This section determines the pressure at which the band gap of Li2Te (antifluorite) reaches 2.934 eV, within 0.004 eV. The answer is obtained from r2SCAN calculations in GPAW. The available runs are restricted to the settings 0, 0.5, 1 and 2 GPa.

The search starts at 0 GPa, where the result is 2.942 eV.

Because the initial run was made at the extreme setting and its value was too high, the search could continue in one direction only. At 0.5 GPa the value is 2.921 eV. No available setting reproduces the target of 2.934 eV within the tolerance. It lies between the results for the neighbouring settings 0 GPa and 0.5 GPa, of which 0 GPa is closer, with 2.942 eV. Linear interpolation between the two gives about 0.19 GPa.